At which share of Na replaced by K does the Young's modulus of Na6MnCl8 (Fm-3m) reach 29.2 GPa, within 0.4 GPa? Calculations with PET-OMat-S in UPET 0.3.1 answer this. We can compute the crystal only at 0, 33.3, 83.3 and 100 %.

At 0 %, the calculation returns 30.7 GPa. No setting lies past the first one, and that first run gives a value that is too high. The search therefore turns to the remaining side and tries 83.3 %, which produces 22.4 GPa. The results at 0 % and 83.3 % enclose the target. At 33.3 %, between the two, the value is 29.0 GPa. That meets the target of 29.2 GPa within the tolerance, so no further runs are needed. Interpolating between the runs, exactly 29.2 GPa would fall at about 29.4 %.